Calculations with r2SCAN in the unnamed code were used to find the biaxial strain in the (0001) plane at which the volume per atom of Si7GeC8 (R3m) is 10.84 Å³, within 0.02 Å³. The setting can only take the values -0.8, 0, +0.8 and +1.6 %.

First run, at −0.8 %: 10.37 Å³. The value so far is too low. Since stretching a crystal usually gives it more volume, the next setting to try is +0.8 %, which gives 10.68 Å³. From a linear estimate the target lies at about +1.63 %, so next is +1.6 %, the closest available. It gives 10.83 Å³. The target was 10.84 Å³, and this result is within the tolerance, which ends the search.